## YSc4N5 (R-3m): strain along [0001] under uniaxial stress required for a given volume per atom

Task: find the strain along [0001] under uniaxial stress that brings the volume per atom of YSc4N5 (R-3m) to 11.78 Å³ (tolerance 0.01 Å³). Method: MACE-MPA-0+D3(BJ), program: MACE. Admissible settings: -1, -0.5, 0, +0.5 and +1 %. No intermediate values can be computed.

First run: 0 %, result 11.86 Å³.

The current result is too high. It is known that stretching a crystal usually gives it more volume. The search therefore moves to −0.5 %, which yields 11.83 Å³.

A straight line through the last two runs reaches the target at about −1.33 %. The nearest available setting is −1 %, which gives 11.79 Å³.

The tolerance is met, so no further run is needed.

The table below collects every run described so far, in the sequence in which they were performed.

| strain (%) | volume per atom (Å³) |
|---|---|
| 0 | 11.86 |
| −0.5 | 11.83 |
| −1 | 11.79 |